**Screening crystals of space group Imm2 by density**

The question is which of 17 crystals of space group Imm2 has a density of 4.4 g/cm³, within 0.3 g/cm³. I calculated the density one candidate at a time with PET-OMAD-S in UPET. The mean atomic mass is already known for every candidate, as listed below.

| candidate | mean atomic mass (u) |
|---|---|
| Cu2GeS3 | 49 |
| Sc2GeSeS3 | 48 |
| ZnCdHgSe3 | 103 |
| YTaO4 | 56 |
| ZrHfTa2NbC5 | 78 |
| B3SbAs2 | 51 |
| Al4GaP5 | 33 |
| TaMoN2 | 76 |
| BaSrLi2P2 | 50 |
| Li2Bi2Se3S | 88 |
| TaVN2 | 65 |
| AlIn6BP6N2 | 59 |
| Al7GaAs6P2 | 48 |
| Al5SbAs4 | 56 |
| Zn2CdSeS2 | 64 |
| Ga5As3P2 | 64 |
| Ga3SbAs2 | 80 |

In earlier results for crystals of space group Imm2, the ones with a higher mean atomic mass mostly had a higher density, which is what I used here. The first candidate is Ga3SbAs2, and its density comes out as 5.4 g/cm³. This is too high, so a crystal with a lower mean atomic mass is next: TaMoN2, with 76 u. It gives 12.4 g/cm³. That result for TaMoN2 goes against the trend, so the mean atomic mass alone doesn't decide it. I continued from this point. With the value too high, the next candidate is Al4GaP5, with a lower mean atomic mass (33 u). It yields 2.7 g/cm³. To bring the value up, Sc2GeSeS3 is chosen for its higher mean atomic mass (48 u). Result: 3.9 g/cm³. The value is too low, so B3SbAs2 is tried next for its higher mean atomic mass of 51 u. It gives 5.6 g/cm³. Since the value is too high, the next choice is Cu2GeS3, whose mean atomic mass is lower at 49 u. The result is 4.6 g/cm³. That matches 4.4 g/cm³, so this is the crystal I was after, found in six runs.